In this exercise, the biaxial strain in the (110) plane is varied until the net spin moment per atom of Fe (bcc) lies within 0.005 μB of 2.123 μB. The net spin moment per atom is calculated with PBEsol in GPAW. Runs can only be set up at the following settings: 0, +1, +2 and +3 %.

At 0 %, the first run gives 2.098 μB. Since the starting setting was an extreme one and its result came out too low, the search can only move in one direction. Trying +2 % gives 2.158 μB. A straight line through the last two runs reaches the target at about +0.8 %. The nearest available setting is +1 %, which gives 2.125 μB. Since this is within the tolerance, no further runs are needed. In total the search took three runs.

All the runs from this section are collected in the following table, in the order they were carried out.

| strain (%) | net moment per atom (μB) |
|---|---|
| 0 | 2.098 |
| 2 | 2.158 |
| 1 | 2.125 |